Finding a crystal with a chosen density among crystals of space group I4/mmm

Here we ask which of 10 crystals of space group I4/mmm comes within 0.3 g/cm³ of a density of 2.1 g/cm³. Calculations with PET-MAD-S 1.6 in UPET 0.3.1 are run for one candidate after another.

The table below lists the mean atomic mass of each candidate, which is already known.

| candidate | mean atomic mass (u) |
|---|---|
| KLi2BN2 | 15.3 |
| LuOs2Si2 | 122.3 |
| Hf2Zn | 140.8 |
| ZrHf2CN2 | 81.4 |
| Cs2AgBiI2Br4 | 115.6 |
| BaRu2As2 | 97.9 |
| NbPd3 | 103.0 |
| SrLi2Ta2Se7 | 84.7 |
| Cd2PbF6 | 60.7 |
| Ge | 72.6 |

When choosing among crystals of space group I4/mmm, it helps that a higher mean atomic mass has mostly gone with a higher density in earlier results for such crystals. We let this guide the search. First up is Ge. Its density is 4.9 g/cm³. The result is above the target. We therefore move to a lower mean atomic mass and try Cd2PbF6 (60.7 u), which gives 7.0 g/cm³. The result for Cd2PbF6 moved away from the target, against the rule of thumb, so mean atomic mass is not all that matters. The search goes on. We are too high, which points to a crystal with a lower mean atomic mass. With 15.3 u, KLi2BN2 fits, and it gives 2.2 g/cm³. With that, this crystal meets the target of 2.1 g/cm³, and no further candidates need checking.